For MgO (wurtzite), the thickness of a film with (10-10) faces is sought at which the ionisation energy equals 5.736 eV, within 0.004 eV. Calculations with LAK, carried out in VASP 6.6.1, provide the answer. These calculations start from structures that had been relaxed with PBEsol. Only the settings 5.7, 8.6, 11.4 and 14.3 Å are accessible to calculation.

The initial run is made at 11.4 Å. It gives 5.743 eV. This is too high. Since a single run does not show in which direction to proceed, a second run is made at 14.3 Å. It gives 5.734 eV. It agrees with the target of 5.736 eV within the tolerance, which concludes the search.